Task: find the pressure that gave WS2 (P6_3/mmc) a band gap of 0.80 eV, to within 0.01 eV. The calculations were done with PBE+D3(BJ) in GPAW 26.7.0. Only 0, 1, 2 and 3 GPa were open to calculation, so the answer had to be chosen from among these values.

The first run, at 0 GPa, gave 0.87 eV. With the first run at the end of the available range and its result too high, every remaining candidate lay on one side. We took 1 GPa next and obtained 0.80 eV. The value was within the tolerance of the target, which ended the search.